Which of the crystals that contain sulfur has the wanted minimum direct gap

The task is to find, among 14 crystals that contain sulfur, a crystal with a minimum direct gap of 0.68 eV, to within 0.10 eV. Each candidate is calculated separately with PBEsol+D3 in PySCF 2.15.1. These results rest on structures relaxed with PBEsol, which is another method than the one used here. The table below gives the mean atomic mass of each candidate, which is known in advance.

| candidate | structure | mean atomic mass (u) |
|---|---|---|
| Zn2SeS | R3m | 60.45 |
| Li2S | antifluorite | 15.31 |
| Zn2SeS | Cm | 60.45 |
| CaS | rock salt | 36.07 |
| Zn4TeSe2S | P3m1 | 72.39 |
| CdS | zinc blende | 72.23 |
| Zn3SeS2 | P3m1 | 56.54 |
| Cd5TeSe2S2 | I-4m2 | 91.17 |
| BaSeS3 | P2_1/m | 62.50 |
| Zn3TeSeS | P3m1 | 72.46 |
| Zn2SeS | P-4m2 | 60.45 |
| Cd2SeS | P3m1 | 83.96 |
| Cd3HgS4 | P3m1 | 83.26 |
| BiSbTe2S | Pm | 123.60 |

Among crystals that contain sulfur, a higher mean atomic mass has mostly gone with a smaller minimum direct gap in earlier results. This helps us decide which candidate to try. We begin with Li2S. Its minimum direct gap comes out as 4.16 eV. That is too high, so next we pick a crystal with a higher mean atomic mass: Cd5TeSe2S2, at 91.17 u. It gives 0.37 eV. A straight line through the last two results puts the target at a mean atomic mass of about 84.97 u. Of the crystals left, Cd2SeS comes nearest, with 83.96 u. It gives 0.63 eV. This crystal meets the target of 0.68 eV. The search took three runs.